At what thickness of a film with (010) faces does Ta3CN2 (Amm2) reach a density of states near the Fermi level of 1.05 states/eV per atom, to within 0.03 states/eV per atom? I run PBEsol calculations in Quantum ESPRESSO to answer that. The available runs cover 4.6, 9.2, 13.7 and 18.3 Å, with nothing in between.

At 18.3 Å, the first run comes out at 0.35 states/eV per atom. A value below the target came from the very first run, which used an extreme setting. Only the settings on the opposite side are left, and 9.2 Å is tried next, giving 0.49 states/eV per atom. The last step goes the right way but not far enough, so I move on to 4.6 Å. It gives 1.04 states/eV per atom. This meets the target 1.05 states/eV per atom within the tolerance, so no further runs are needed.

The table below lists all the runs I describe above, in the order I ran them.

| thickness (Å) | DOS within 0.2 eV of the Fermi level (states/eV per atom) |
|---|---|
| 18.3 | 0.35 |
| 9.2 | 0.49 |
| 4.6 | 1.04 |